Goal: find the strain along [001] under uniaxial stress at which the density of W4Se3S5 (Cm) is 8.505 g/cm³, give or take 0.006 g/cm³. The calculations are done with PBE+D3(BJ) in VASP 6.6.1. The available settings are -1, -0.5, 0, +0.5 and +1 %, and no others can be run.

At 0 %, the first calculation gives 8.557 g/cm³. Given that stretching a crystal usually lowers its density, and with the last value too high, the search moves on to +1 %. That run gives 8.501 g/cm³. The target of 8.505 g/cm³ is met within the tolerance, and the search ends here. Interpolated between the runs, exactly 8.505 g/cm³ falls at about +0.929 %.